## Dependence of the volume per atom of CaPb (P4/mmm) on isotropic strain

This section locates, by r2SCAN calculations in the unnamed plane-wave code, the isotropic strain for which the volume per atom of CaPb (P4/mmm) equals 25.5 Å³ within 0.2 Å³. Calculations are available only at -5.49, -4.75, -0.77 and 0 %.

We begin at 0 %, which gives 29.4 Å³. The value so far is too high. Since a stretched lattice has more volume per atom, the next run used -0.77 %, which gave 28.7 Å³. Drawing a straight line through the last two results gives about -4.29 % for the target. At -4.75 %, the nearest setting available, the result is 25.4 Å³. With this, the search for 25.5 Å³ is complete after three runs.